The goal is to find, among 13 crystals of space group I4/mmm, one with a basal-plane Drude plasma energy of 6.14 eV ± 0.20 eV. Each candidate is calculated with PBEsol in VASP 6.6.1. Previous calculations provide the volume per atom of every candidate, as listed below.

```
candidate	volume per atom (Å³)
KNi2Se2	19.27
HfTa2C3	11.32
LaGe2	25.62
TlCu2Se2	20.18
ZrTa2C3	11.48
Zr2HfN3	11.65
NiCu2Pt	12.10
LaAu2Ge2	20.35
CaFe2Sb2	20.05
BeAu2	13.97
LaRu2As2	18.28
BaIr2B2	17.29
TiTa2C3	10.66
```

In earlier results for crystals of space group I4/mmm, the basal-plane Drude plasma energy is mostly lower where the volume per atom is larger. The search relies on this within these crystals. For HfTa2C3, the first candidate, the calculated basal-plane Drude plasma energy is 6.66 eV. That is too high, so a crystal with a larger volume per atom comes next: NiCu2Pt, with a volume per atom of 12.10 Å³. It gives 6.20 eV. This crystal matches the target of 6.14 eV, and the search ends after two runs.